This search covers 11 crystals of space group P3m1. The target is a maximum zone-centre phonon frequency without LO shift of 687 cm⁻¹, within 20 cm⁻¹. PET-OMat-S calculations in UPET are run for one candidate at a time.

For each candidate, the volume per atom is already available from earlier calculations. These values are collected in the following table.

| candidate | volume per atom (Å³) |
|---|---|
| HfNbWC3 | 11.4 |
| VSi4SnC4 | 13.0 |
| Al2BiP | 26.6 |
| LaLuO3 | 14.7 |
| ZrGeSnC | 20.2 |
| VTlSnC | 21.1 |
| MnZnCd2O4 | 15.1 |
| HgCdTe2 | 36.7 |
| ZnBePbSe3 | 25.5 |
| CrW3CN3 | 9.9 |
| HfPbSbN | 24.1 |

Among crystals of space group P3m1, a larger volume per atom mostly goes with a lower maximum zone-centre phonon frequency without LO shift. The search uses this rule to choose the next candidate. First, LaLuO3 is calculated. The result is 515 cm⁻¹. The result falls short of the target. So we choose CrW3CN3, whose volume per atom is smaller at 9.9 Å³. Its result is 676 cm⁻¹. This is the crystal that was looked for. No further candidates need to be checked.